### Pressure required for a target density in Cr2Al (I4/mmm)

Calculations with PBEsol in the unnamed code determine the pressure at which the density of Cr2Al (I4/mmm) comes to 6.00 g/cm³, within 0.01 g/cm³. Runs are available only at 0, 2, 4 and 6 GPa.

A first calculation at 0 GPa yields 5.94 g/cm³. So far the value was too low. The next setting, 2 GPa, lies on the side indicated by the fact that pressure raises the density. Its result was 6.00 g/cm³. The target of 6.00 g/cm³ is met within the tolerance, and the search is complete.